We want the biaxial strain in the (010) plane at which Si2N2O (Cmc2_1) has a density of 2.684 g/cm³, to within 0.010 g/cm³. The runs use PBE+D4 in CP2K. The available settings are 0, +1.2, +2.4 and +3.6 %. There are no runs at any other setting.

The first calculation, at +2.4 %, yields 2.705 g/cm³.

Current value: too high. The physics says that stretching a crystal usually lowers its density, so the next setting is +3.6 %, and it yields 2.655 g/cm³.

So the target of 2.684 g/cm³ is bracketed by the neighbours +2.4 % and +3.6 %, yet both fall outside the tolerance. That ends the search with no setting found. +2.4 % is closest, giving 2.705 g/cm³. On a straight line between the two, the target would sit at about +2.9 %.